Which of 10 crystals of two elements has a band gap of 5.768 eV, within 0.200 eV? The band gap is calculated for one candidate at a time with PBEsol0 in the unnamed code. The crystal structures had been relaxed beforehand with PBE.

The candidates and their mean atomic mass, which is already known, are given below.

```
candidate    structure  mean atomic mass (u)
MoO3         ReO3 type                    36
PdTe2             Pa-3                   121
SnO2            P3_221                    50
TiO2            P3_221                    27
ZnF2            rutile                    34
SiGe              P3m1                    50
InAs       zinc blende                    95
La2O3            P-3m1                    65
GeO2            P3_221                    35
BAs        zinc blende                    43
```

In earlier results for crystals of two elements, the mean atomic mass and the band gap mostly move in opposite directions, so that a higher mean atomic mass tends to accompany a smaller band gap. This informs the choice of candidate. The search starts with SnO2, and the result is 4.089 eV. Being too low, the last result points to a lower mean atomic mass. TiO2, with 27 u, is calculated next and gives 5.690 eV. This is the crystal that was sought, and the search ends here.